# Finding the biaxial strain in the (001) plane that gives AlInAs2 (P-4m2) its target mean nearest-neighbour distance

We want the biaxial strain in the (001) plane at which the mean nearest-neighbour distance of AlInAs2 (P-4m2) comes to 2.510 Å, give or take 0.002 Å, and we are finding it with PET-MAD-S 1.6+D3(BJ) in UPET. Runs are only possible at -2.4, -1.2, 0, +1.2 and +2.4 %.

We started at 0 % and got 2.502 Å.

Our current value is too low, and stretching a crystal usually moves its atoms apart. That tells us which side to search, so the next setting was +2.4 %, giving 2.522 Å.

A linear estimate from the last two runs points to about +1.0 %. The nearest available setting is +1.2 %, and it gives 2.511 Å.

With 2.511 Å at +1.2 %, the target of 2.510 Å is met, and we stop there after three runs.